## The strain normal to the plane of Sc5In2N7 (C2/m) as a function of biaxial strain in the (010) plane

This brief looks for the biaxial strain in the (010) plane at which Sc5In2N7 (C2/m) has a strain normal to the plane of -0.52 %, to within 0.10 %. The calculations use SevenNet-0 and are run with SevenNet. For reference, the available settings are -1.6, -0.8, +0.8 and +1.6 %, and no others.

At -0.8 %, the first calculation yields 0.58 %. A value that is too high calls for a change of setting, and a crystal that is stretched in a plane usually gets thinner across it. The next choice is +0.8 %, with a result of -0.56 %. The result meets the target within the tolerance, which ends the search after two runs. The exact target of -0.52 % would lie at about +0.744 %, by interpolation between the runs.